Crystals of space group Cm: screening by band gap

The aim is to find which of 12 crystals of space group Cm has a band gap of 0.615 eV, within 0.090 eV. The band gap is calculated for one candidate at a time with PBEsol in GPAW 26.7.0. These calculations used structures relaxed in advance with LDA. The candidates and their known mean atomic mass are listed below.

| candidate | mean atomic mass (u) |
|---|---|
| Ga2Cd3SnO8 | 51.7 |
| TiZnTeO6 | 37.4 |
| Cr3Ag3Te3SeS2 | 83.8 |
| MgZnO2 | 30.4 |
| MgZn2O3 | 33.8 |
| Al3GaSbAs3 | 62.1 |
| MgCd2O3 | 49.5 |
| TiZnWO6 | 43.7 |
| MgVPO6 | 22.5 |
| AlGa2InAs4 | 72.6 |
| Al3B5N8 | 15.4 |
| Be6TeSe5 | 48.0 |

Among crystals of space group Cm, earlier calculations indicate that those with a higher mean atomic mass generally have a smaller band gap, and the selection was made on this basis.

1. The first candidate is Al3GaSbAs3, with a calculated band gap of 0.850 eV.
2. This result is too high, so a crystal with a higher mean atomic mass is taken next: AlGa2InAs4, with 72.6 u. It gives 0.627 eV.

This crystal is therefore the one sought.